A search among crystals that contain selenium for a chosen band gap

In this section I look among 12 crystals that contain selenium for one whose band gap is 1.0 eV, to within 0.1 eV. Each candidate was calculated in turn with PBEsol+D3, using SIESTA. Before these calculations, I relaxed the structures with a different method, PBE.

The following table shows the mean atomic mass for each candidate, known in advance.

```json
[
  {"candidate": "MgZn4SeS4 (R3m)", "mean atomic mass (u)": 49.30},
  {"candidate": "MgCd2SeS2 (P3m1)", "mean atomic mass (u)": 65.37},
  {"candidate": "Be3Cd3Se5S (P3m1)", "mean atomic mass (u)": 65.93},
  {"candidate": "Hg6SeS5 (P3m1)", "mean atomic mass (u)": 120.23},
  {"candidate": "Zn6SeS5 (P3m1)", "mean atomic mass (u)": 52.63},
  {"candidate": "Mg6SeS5 (P3m1)", "mean atomic mass (u)": 32.09},
  {"candidate": "MgCd4Se5 (R3m)", "mean atomic mass (u)": 86.88},
  {"candidate": "InCuSe2 (I-42d)", "mean atomic mass (u)": 84.08},
  {"candidate": "ZnCdTeSe (Pm)", "mean atomic mass (u)": 96.09},
  {"candidate": "Zn4Te3Se (R3m)", "mean atomic mass (u)": 90.41},
  {"candidate": "MgZn3Se2S2 (P3m1)", "mean atomic mass (u)": 55.31},
  {"candidate": "Cd6SeS5 (P3m1)", "mean atomic mass (u)": 76.14}
]
```

Earlier results for crystals that contain selenium show that those with a higher mean atomic mass mostly have a smaller band gap. I use this to guide the choice of the next candidate. The search starts with Zn6SeS5. Its band gap is 1.6 eV. As the value is too high, I went on to Cd6SeS5, whose mean atomic mass of 76.14 u is higher. The calculation gives 0.8 eV. A straight line through the last two results puts the target at a mean atomic mass of about 70.26 u. Of the remaining candidates, Be3Cd3Se5S comes nearest, at 65.93 u, and it gives 1.0 eV. I stop here, since this crystal meets the target of 1.0 eV.